We want to know at what biaxial strain in the (001) plane the band gap of HfTiO4 (I-4m2) comes to 2.22 eV, give or take 0.01 eV. To find out, we run LDA in FLEUR. All structures used here were first relaxed with PBE. The settings we are able to run are -0.75, 0, +0.75 and +1.5 %, and no others.

The first setting is 0 %, which gives 2.15 eV. Since the value is too low and one run gives no direction, we try +1.5 % next, which gives 2.03 eV. Drawing a straight line through the last two results, the target lies near -0.88 %. The nearest available setting, -0.75 %, gives 2.22 eV. This value is close enough to the target, and we stop after three runs.